Among 12 oxygen vacancies, the one with a defect formation energy of 6.319 eV, within 0.200 eV, was sought. The defect formation energy was calculated for one candidate at a time at the PBEsol level with Quantum ESPRESSO. The following table lists the candidates together with their maximum shift of a host atom, taken from earlier calculations.

\begin{tabular}{lrrr}
\hline
candidate & crystal structure & defect & max. shift of a host atom (Å) \\
\hline
Ba2HfTiO6 & Amm2 & O vacancy (next to 1 Hf and 1 Ti), cell of 29 atoms & 0.1 \\
NaLiTaNbO6 & C2 & O vacancy (site 2 of 3), cell of 29 atoms & 0.2 \\
HfTiSi2O8 & P3 & O vacancy (site 3 of 4), cell of 35 atoms & 0.3 \\
Zr2HfTiO8 & Cm & O vacancy (site 7 of 8), cell of 35 atoms & 0.1 \\
CdNiO2 & R-3m & O vacancy, cell of 31 atoms & 0.1 \\
Ga2O3 & R-3c & O vacancy, cell of 39 atoms & 0.3 \\
TiVO4 & Cmmm & O vacancy (next to 2 Ti and 1 V), cell of 23 atoms & 0.3 \\
MgZn3O4 & P3m1 & O vacancy (site 3 of 4), cell of 31 atoms & 0.3 \\
ZrGe3O8 & Pmmm & O vacancy (site 1 of 4), cell of 35 atoms & 0.4 \\
Ba2TiNbO6 & P4/mmm & O vacancy (next to 1 Nb and 1 Ti), cell of 29 atoms & 0.1 \\
MgZnCd2O4 & P3m1 & O vacancy (next to 4 Cd), cell of 31 atoms & 0.3 \\
ZnCdO2 & P3m1 & O vacancy (site 4 of 6), cell of 35 atoms & 0.4 \\
\hline
\end{tabular}

For oxygen vacancies, earlier results indicate that the defect formation energy is mostly lower when the maximum shift of a host atom is larger. This relation was applied in selecting the candidates.

1. The calculation for the O vacancy in MgZnCd2O4, chosen as the first candidate, yielded 1.883 eV.
2. This result is too low, so a crystal with a smaller maximum shift of a host atom was chosen next: the O vacancy in Ba2HfTiO6, whose maximum shift of a host atom is 0.1 Å. It gave 6.226 eV.

Since this result lies within the tolerance, the search was concluded with this crystal.